At which strain along [0001] under uniaxial stress does the volume per atom of Lu (hcp) come to 27.39 Å³, within 0.03 Å³? Calculations with PET-OMAD-S in UPET are used to answer this. Calculations are available only at the following settings: -2, -1, 0, +1 and +2 %.

Starting at -2 %, the result is 26.70 Å³. It is known that stretching a crystal usually gives it more volume. With the current value too low, the next run therefore uses -1 % and returns 26.87 Å³. A linear estimate from the last two runs puts the target at about +2.1 %. The closest setting available is +2 %, and it gives 27.38 Å³. This value is acceptable, being within the tolerance, and the search concludes with three runs in all.

Below, the runs set out above are listed in full, in the order in which they were made.

| strain (%) | volume per atom (Å³) |
|---|---|
| -2 | 26.70 |
| -1 | 26.87 |
| 2 | 27.38 |